Here it is shown how one of 9 films that contain oxygen can be found with an electron affinity within 0.200 eV of 4.479 eV. Each calculation is made with PBE in SIESTA 5.4.2 and covers a single candidate. The structures were not relaxed in these calculations. They had already been relaxed with PBEsol.

The table below gives the band gap for each candidate, as obtained in earlier calculations.

```
candidate       crystal structure    film  band gap (eV)
MgTa2O6(001)             P4_2/mnm   4.6 Å            1.6
Y2O3(0001)                   R-3c  12.4 Å            2.8
NbVO5(010)                     Cm   3.7 Å            2.2
SiO2(001)                  rutile   6.7 Å            2.2
Sc2O3(100)                   C2/m  17.2 Å            3.5
Mg2ZnCdO4(110)               P4mm   8.8 Å            1.3
La3YO6(11-20)                P3m1   5.8 Å            3.0
Al2SiGeO7(010)                 Cm  11.8 Å            2.8
Au2O3(010)                   Fdd2  12.8 Å            0.2
```

Among films that contain oxygen, a larger band gap has mostly been found together with a smaller electron affinity in earlier results. The search is guided by this rule.

The first candidate is Sc2O3(100), for which an electron affinity of 2.293 eV is obtained. A smaller band gap should bring the value up, so NbVO5(010) is chosen, with 2.2 eV. Its result is 4.380 eV. The target, 4.479 eV, is met within the tolerance, so the search ends with this crystal after two runs.